Among 9 films with (110) faces, we look for an ionisation energy of 5.43 eV. Anything within 0.10 eV will do. The ionisation energy comes from LDA calculations in VASP 6.6.1, done for one candidate after another. A note on structures. These were relaxed with PBE before the calculations here.

Before we start, here is the band gap of each candidate, taken from earlier calculations.

```
candidate        crystal structure                    film  band gap (eV)
Ge5Sn(110)                    C2/m         7.9 Å, H-capped           1.21
GeO2(110)                   rutile                   9.5 Å           1.14
GeSn(110)              zinc blende        11.0 Å, H-capped           0.22
Ga2Ag2TeS3(110)                  –  8 Å, Te at the surface           1.56
SnSiO4(110)                 C222_1                  15.8 Å           2.41
SiO2(110)                   C222_1                  13.2 Å           1.46
GaAs(110)              zinc blende                  10.2 Å           0.73
SnS(110)                      Pnma                   9.5 Å           0.90
GaP(110)               zinc blende                   5.8 Å           0.41
```

In earlier results for films with (110) faces, band gap and ionisation energy mostly rise together. So we pick candidates by their band gap. Our first calculation is for GaAs(110). It gives 5.13 eV. With the result below the target, the search moved to SnS(110), whose band gap is larger at 0.90 eV, and obtained 5.42 eV. This crystal meets the target, 5.43 eV, and we stop after two runs.